Searching crystals that contain aluminium for a target formation energy

The goal is a formation energy of -0.398 eV/atom, within 0.030 eV/atom, among 10 crystals that contain aluminium. We calculate candidates one by one with PET-OMAD-S in UPET.

We start from the mean atomic mass, already known for all candidates:

```
candidate	structure	mean atomic mass (u)
Hf4ZnAl2Ga4Ag	P-1	101.67
Al3Ga3PN5	Cm	32.59
HfAlRu3N3	P-6m2	68.84
ScAlGa2N4	Cmmm	33.43
Al2In3SbAs4	Cm	81.99
Ti2NbAl5	Pmm2	40.44
Ga3AlN4	P3m1	36.52
Al3Ga2Sb5	C2	82.92
Al6AsP5	Pm	32.64
Sc3AlN4	P-6m2	27.23
```

The choice of candidates follows earlier results for crystals that contain aluminium, in which those with a higher mean atomic mass mostly show a higher formation energy.

We start with ScAlGa2N4, which gives -0.925 eV/atom. Since the value is too low, we try HfAlRu3N3, which has a higher mean atomic mass (68.84 u). It gives -0.314 eV/atom. We need a lower result, so we take Ti2NbAl5, with a lower mean atomic mass of 40.44 u. The calculation gives -0.387 eV/atom. This crystal matches the target of -0.398 eV/atom, and the search ends.